At which pressure does Mg2ZnO3 (Pmmm) attain a band gap of 2.373 eV within 0.009 eV? I address this question with PBEsol in VASP 6.6.1. The settings available to me were 0, 1.5, 3, 4.5 and 6 GPa, and I have no results in between.

I start at 0 GPa and obtain 2.328 eV.

I began at an extreme of the setting range and obtained a value below the target. That left settings on one side only, and I continued with 1.5 GPa, which yielded 2.375 eV.

The result agrees with 2.373 eV within the tolerance, which concluded the search. In total I made two runs.